Which strain along [0001] under uniaxial stress gives GaAlAs2 (R3m) a transverse strain of 0.30 %, to within 0.03 %? Runs with PBEsol in VASP 6.6.1 settle the question. Only the settings -1.5, -0.75, +0.75 and +1.5 % are available for runs.

The first run, at +1.5 %, gives -0.29 %. The current value is too low. From physics we know that a crystal that is stretched in one direction usually shrinks across it, so +0.75 % is the sensible next choice. It yields -0.15 %.

A straight line through the last two runs reaches the target at about -1.66 %. The nearest available setting is -1.5 %, which gives 0.31 %. With this result the search is complete.